# Target volume per atom for AlRu (CsCl type): a scan over pressure

The target is a volume per atom of 12.90 Å³ for AlRu (CsCl type), with a tolerance of 0.03 Å³. The setting varied is the pressure. Each run uses PBE in CP2K. The set of possible settings was limited to 0, 3, 6 and 12 GPa.

At 0 GPa, the calculation yields 13.59 Å³.

The value obtained so far is too high. Since pressure lowers the volume per atom, the search moves to 3 GPa. This run gives 13.40 Å³.

A straight line through the last two runs reaches the target at about 10.9 GPa. The nearest available setting is 12 GPa. It gives 12.89 Å³.

This value meets the target of 12.90 Å³ within the tolerance. The search is complete.